**Selection of a crystal by mean nearest-neighbour distance from crystals of space group Pmmm**

To identify which of 12 crystals of space group Pmmm reaches a mean nearest-neighbour distance of 2.6358 Å, within 0.0200 Å, the candidates are calculated in turn with PET-MAD-S 1.6 in UPET.

The table below gives the mean atomic mass, which is known beforehand for each candidate.

| candidate | mean atomic mass (u) |
|---|---|
| Sc3AlN4 | 27 |
| NbCoAgRh | 91 |
| Sc2PBr2Cl | 53 |
| ZrTaGe2 | 104 |
| CsCdIF2 | 82 |
| YIn3N4 | 61 |
| Ca3La3Sn2 | 97 |
| Ta3Mo5 | 128 |
| VWSi2 | 73 |
| ZrHfGe2 | 104 |
| Ti4Si3Ge | 44 |
| Ag3Pt | 130 |

It is known from earlier results for crystals of space group Pmmm that the mean nearest-neighbour distance is mostly larger when the mean atomic mass is higher. The search is directed accordingly.

1. Ca3La3Sn2 is calculated first and yields 3.5106 Å.
2. Too high a value is obtained, so the search moves to a lower mean atomic mass. For Sc3AlN4, with 27 u, the result is 2.1514 Å.
3. Linear estimation from the last two results gives a mean atomic mass of about 52 u. The nearest remaining candidate, Sc2PBr2Cl (53 u), is calculated and gives 2.6130 Å.
4. The last two results, joined by a straight line, suggest a mean atomic mass of about 54 u. Among those left, YIn3N4 (61 u) is closest, and it gives 2.3313 Å.
5. Contrary to the rule of thumb, YIn3N4 gives a value further from the target, which shows that the mean atomic mass is not the only factor. The search goes on. As the value is too low, NbCoAgRh is calculated next, its mean atomic mass being higher at 91 u. The result is 2.6824 Å.
6. A mean atomic mass of about 87 u is estimated for the target by a straight line through the last two points. CsCdIF2, with 82 u, comes nearest and yields 2.6241 Å.

A value of 2.6241 Å is obtained for CsCdIF2, which meets the target. In total, six runs were made.